The task was to find which of 12 films that contain cadmium had an electron affinity of 2.8 eV, within 0.1 eV. The electron affinity was calculated with PBE in SIESTA for one candidate at a time. Before these calculations, all structures had been relaxed with PBEsol. The following table gives the band gap of the candidates, which had been calculated earlier.

```
candidate           crystal structure    film  band gap (eV)
ZnCdTe2(11-20)                    R3m   4.4 Å           2.53
HgCdSe2(11-20)                   P3m1   4.3 Å           2.09
Cd2Pb3Te4Se(11-20)               R-3m   8.8 Å           0.76
Mg2ZnCdO4(110)                   P4mm  11.0 Å           1.18
Cd3HgTe3Se(11-20)                 R3m   9.1 Å           1.41
Cd4As2S(11-20)                   P3m1   4.4 Å           2.00
CdGeAs2(110)                    I-42d   8.4 Å           0.61
CdHg2Te3(11-20)                  P3m1   9.2 Å           1.14
Zn2CdHgS4(010)                     Cm   9.9 Å           1.92
Ca3CdO4(110)                   P4/mmm   4.8 Å           2.10
TiCdCu2S4(100)                  I-42m   8.2 Å           0.56
Zn3CdO4(010)                       Cm   8.3 Å           1.18
```

Earlier results showed a trend for films that contain cadmium: those with a larger band gap mostly had a smaller electron affinity. This guided which candidate was tried.

1. The first candidate was Zn3CdO4(010), with a calculated electron affinity of 4.7 eV.
2. This was too high, so a crystal with a larger band gap was chosen next: ZnCdTe2(11-20), whose band gap was 2.53 eV. It gave 2.8 eV.

This was the crystal that was being looked for, so the search ended.